The question is which of 10 crystals that contain zinc has a band gap of 2.543 eV, within 0.100 eV. We calculate the band gap one candidate at a time, with PBEsol in VASP 6.6.1. For every candidate we already have the mean atomic mass, and the table gives it.

| candidate | structure | mean atomic mass (u) |
|---|---|---|
| Zn2SeS | R3m | 60.45 |
| Zn2BeSeS2 | I-4m2 | 47.14 |
| MgZnCdO3 | C2/m | 41.68 |
| Mg8ZnCdO10 | C2/m | 26.61 |
| Zn2AsBr | P2 | 71.40 |
| MnZn | CsCl type | 60.16 |
| Zn2GeO3 | Cm | 41.90 |
| ZnNi2Pb | Heusler | 97.49 |
| Mn6ZnGeC2 | P4/mmm | 49.17 |
| Mg2Zn2SiSnO8 | C2/m | 32.44 |

Among crystals that contain zinc, a higher mean atomic mass has mostly gone with a smaller band gap in earlier results. We use this to decide which candidate to try.

First we calculate MnZn and obtain 0.000 eV. Since the value is too low, we pick a candidate with a lower mean atomic mass. That is Mg8ZnCdO10, at 26.61 u, which yields 2.704 eV. From a linear estimate based on the last two results, the target lies at a mean atomic mass of about 28.61 u. The nearest remaining candidate, Mg2Zn2SiSnO8 with 32.44 u, gives 1.877 eV. The search closes here without finding the crystal. From what we have computed, and from the rule that steered us, its mean atomic mass ought to lie between 26.61 u and 32.44 u. There is, however, no remaining candidate in that range. Of everything tried, Mg8ZnCdO10 came closest, with 2.704 eV.